**Step by step: choosing the biaxial strain in the (001) plane for a wanted maximum zone-centre phonon frequency without LO shift in ZrO2 (P4_2/nmc)**

Here we want to know what biaxial strain in the (001) plane brings the maximum zone-centre phonon frequency without LO shift of ZrO2 (P4_2/nmc) to 621.3 cm⁻¹, within a tolerance of 1.0 cm⁻¹. Each step is a calculation with optB88-vdW using SIESTA. Keep in mind that runs can only be done at the following settings: 0, +1.2, +2.4 and +3.6 %.

Our first try is at 0 %, and it gives 633.5 cm⁻¹. The first run already used a setting at the end of the range, and its value came out too high. That leaves only the settings on one side of it, so the next run uses +2.4 %. It gives 613.2 cm⁻¹. Using a straight line through the two latest results, the estimate is about +1.4 %. The closest setting we can use is +1.2 %, and it yields 621.8 cm⁻¹. We are now within the tolerance, which ends the search after three runs.